Here 12 crystals that contain phosphorus are searched for a minimum direct gap of 3.28 eV, within 0.05 eV, with one candidate at a time calculated by PBEsol in VASP 6.6.1. For each candidate, earlier calculations give the volume per atom shown in the table.

| candidate | structure | volume per atom (Å³) |
|---|---|---|
| Ga4AsP3 | Cm | 20.688 |
| Al4AsP3 | P-4m2 | 21.056 |
| CsCdP3O6 | R3 | 17.295 |
| Al4AsP3 | P-43m | 21.049 |
| Al2In5As5P2 | R3m | 25.848 |
| Ga5In2P7 | R3m | 21.552 |
| AlGa3TlP5 | R3m | 21.437 |
| Al4AsP3 | I-42m | 21.048 |
| Ta2BiPSe4O4 | Cm | 20.359 |
| Ga3CuP2Se2 | P-4m2 | 20.790 |
| CdSiAsP | I2_12_12_1 | 22.297 |
| In5As2P3 | C2 | 26.476 |

Among crystals that contain phosphorus, a larger volume per atom has mostly gone with a smaller minimum direct gap in earlier results, and this guides the search. For Ta2BiPSe4O4, the first candidate, the result is 1.47 eV. Since the result is too low, the next candidate has a smaller volume per atom. This is CsCdP3O6, at 17.295 Å³, and it gives 3.28 eV. The crystal thus meets the target within the tolerance, and the search ended.